Screening crystals of space group Pmm2 for a target maximum zone-centre phonon frequency without LO shift

Which of 11 crystals of space group Pmm2 has a maximum zone-centre phonon frequency without LO shift of 265.3 cm⁻¹, within 2.0 cm⁻¹? Runs with EAM in LAMMPS 22 Jul 2025 test one candidate at a time. Table: mean nearest-neighbour distance for each candidate, from earlier calculations.

```
candidate,mean nearest-neighbour distance (Å)
FeCo2Ni,2.501
FeCo2Pd,2.548
FeCoNi2,2.504
Fe2CoNi4Pt,2.501
FeCo2Pt,2.499
FeCoPd,2.554
Ni2PdPt,2.563
FeNiCuPd,2.554
Fe2CoCu3Pt2,2.528
Fe3Co4Ni5,2.505
Co3NiPdPt,2.534
```

Earlier data on crystals of space group Pmm2: mean nearest-neighbour distance and maximum zone-centre phonon frequency without LO shift mostly move in opposite directions. So a larger mean nearest-neighbour distance points to a lower maximum zone-centre phonon frequency without LO shift. This guides the selection.

1. First candidate: Ni2PdPt. Its maximum zone-centre phonon frequency without LO shift comes out at 257.4 cm⁻¹.
2. This is too low. The next choice is FeCoPd, whose mean nearest-neighbour distance is smaller, at 2.554 Å. It gives 265.5 cm⁻¹.

The result is within the tolerance. This crystal is the answer. The search took two runs.